The aim is to determine the biaxial strain in the (001) plane for which NbVSe4 (Cmmm) attains a density of 6.15 g/cm³, within a tolerance of 0.01 g/cm³. The calculations are carried out in VASP with PBEsol. Calculations are available only at the following settings: -2, -1, 0, +1 and +2 %.

Starting at 0 %, the value obtained is 6.01 g/cm³. So far the result is too low. It is known that stretching a crystal usually lowers its density. The search therefore moves to −2 %, which yields 6.15 g/cm³. This is close enough to the target of 6.15 g/cm³ to satisfy the tolerance. The search therefore ends, having required two runs.